Which of these 13 crystals of space group I-42m has an elastic constant C13 of 59.1 GPa, within 4.0 GPa? I calculate the elastic constant C13 one candidate at a time, with PET-OMat-S in UPET.

I start from the mean nearest-neighbour distances calculated earlier for each candidate.

| candidate | mean nearest-neighbour distance (Å) |
|---|---|
| LiGa2CuTe4 | 2.6277 |
| Co4PtRuSi6 | 2.3284 |
| AlFe6AsN2 | 2.0124 |
| Mn2AlAgO4 | 1.9375 |
| Zr2HfSiO8 | 1.8995 |
| MgCd2HgS4 | 2.5109 |
| TaCu3Se4 | 2.4352 |
| In4As3P | 2.6271 |
| Li2Cu2MoS4 | 2.3423 |
| In2CdSnP4 | 2.5606 |
| AlFe6PN2 | 1.9906 |
| HfZnGa2N4 | 2.0046 |
| AlCd2AgO4 | 1.9742 |

Previous results for crystals of space group I-42m link mean nearest-neighbour distance and elastic constant C13. Those with a larger mean nearest-neighbour distance mostly have a lower elastic constant C13, and I choose on that basis. Starting with AlFe6PN2: 95.6 GPa. That is above the target. Next is Co4PtRuSi6, with a larger mean nearest-neighbour distance of 2.3284 Å. Result: 162.9 GPa. The rule of thumb fails for Co4PtRuSi6: its result moved away from the target. The mean nearest-neighbour distance alone is not enough. I continue. A larger mean nearest-neighbour distance is sought because the last value is too high. The candidate LiGa2CuTe4 (2.6277 Å) is taken and gives 28.3 GPa. A linear estimate gives a mean nearest-neighbour distance of about 2.5592 Å. Among the remaining candidates, In2CdSnP4 is closest with 2.5606 Å. It gives 44.1 GPa. Linear estimate: the target lies near a mean nearest-neighbour distance of 2.4969 Å. The closest remaining candidate is MgCd2HgS4 (2.5109 Å), which gives 46.0 GPa. Below target. The next choice is TaCu3Se4, with a smaller mean nearest-neighbour distance of 2.4352 Å, giving 56.8 GPa. This crystal meets the target. Done after six runs.